### Search over pressure for a target lattice parameter c of Cd5TeSe2S2 (I-4m2)

Calculations with PBEsol in VASP 6.6.1 are used to find the pressure at which the lattice parameter c of Cd5TeSe2S2 (I-4m2) comes to 29.972 Å, within 0.020 Å. Only the settings 0, 0.5, 1 and 2 GPa are available for the runs.

A first run was made at 0 GPa, giving 30.188 Å. Because pressure usually shortens the lattice parameters, a value that is too high indicates on which side the next setting should lie. The run is therefore made with 0.5 GPa. It gives 30.082 Å.

Drawing a straight line through the last two results gives about 1.02 GPa for the target. At 1 GPa, the nearest setting available, 29.980 Å was found. The result lies within the tolerance of the target, and no further runs are made. In total, three runs were required.